## Finding the thickness of a film with (11-20) faces at which LaHg2 (P6/mmm) reached a chosen density of states near the Fermi level

The question was at which thickness of a film with (11-20) faces LaHg2 (P6/mmm) would have a density of states near the Fermi level of 0.851 states/eV per atom, to within 0.010 states/eV per atom. Calculations with r2SCAN in VASP were used to answer it. For this question, the available settings were 5, 7.5, 10 and 12.5 Å, and each run used one of these values.

A first run was made at 5 Å. It gave 1.251 states/eV per atom. The value from the first run was too high, and that run had been made at one end of the range of settings. This left only settings on one side, and of these 10 Å was run next, giving 0.882 states/eV per atom. The last step had gone in the right direction but not far enough, so the next run was at 12.5 Å, further on. This gave 0.847 states/eV per atom. Since this lay within the tolerance, no further runs were needed, and three runs had been made in total.